Here the task was to find, among 15 sheets that contain bismuth, a crystal with an ionisation energy of 5.365 eV (tolerance 0.060 eV). We worked through them one by one with LDA calculations in SIESTA 5.4.2.

Here is the band gap for each candidate, as known from earlier calculations.

| candidate | form | band gap (eV) |
|---|---|---|
| Bi2Te3 | 3 layers | 0.4 |
| Ge2Bi2Se5 | 2 layers | 0.3 |
| BiSbI6 | single layer | 2.3 |
| Bi2Se3 | single layer | 0.9 |
| SnBi2Te4 | single layer | 0.8 |
| LiBiCl4 | 2 layers | 2.7 |
| Bi2S3 | single layer | 1.0 |
| MnBi2Te4 | single layer | 0.5 |
| GeSnBi4Te8 | single layer | 0.7 |
| PbBi2Te4 | single layer | 1.1 |
| Bi2TeSe2 | single layer | 1.1 |
| Bi2Te2Se | 3 layers | 0.4 |
| ScBiS3 | single layer | 1.9 |
| BiSbTe2Se | 2 layers | 0.4 |
| Bi4Te3Se3 | single layer | 0.9 |

Earlier results for sheets that contain bismuth showed that those with a larger band gap mostly had a higher ionisation energy. We used that to guide the choice.

1. The search began with Bi2TeSe2, at 6.116 eV.
2. That was too high, so the next crystal had a smaller band gap. It was Bi2Te3, with 0.4 eV, and it gave 5.120 eV.
3. The value was too low. Next came GeSnBi4Te8, a crystal with a larger band gap (0.7 eV), and it gave 5.154 eV.
4. With the result below the target, we chose Bi2Se3, which had a larger band gap at 0.9 eV, and got 6.241 eV.
5. From the last two results, a straight line gave about 0.7 eV as the band gap to aim for. Among the remaining crystals SnBi2Te4 was closest, at 0.8 eV, and it gave 5.311 eV.

That result met the target, and we were done after five runs.